Tuning the mean nearest-neighbour distance of Pt (fcc) by share of Pt replaced by Au

Goal: a mean nearest-neighbour distance of 2.7686 Å (within 0.0060 Å) for Pt (fcc), reached by changing the share of Pt replaced by Au. Calculations were done with PBEsol in VASP. Calculations could be set up at 0, 25, 50, 75 and 100 % and at no other settings.

The first run, at 50 %, gave 2.8092 Å. Too high. With only one point the direction was unclear, so we ran a second calculation at 25 %, which gave 2.7968 Å. The last step went the right way but not far enough, so the next run was at 0 %, further on. It gave 2.7692 Å. It lay within the tolerance, and the search stopped there.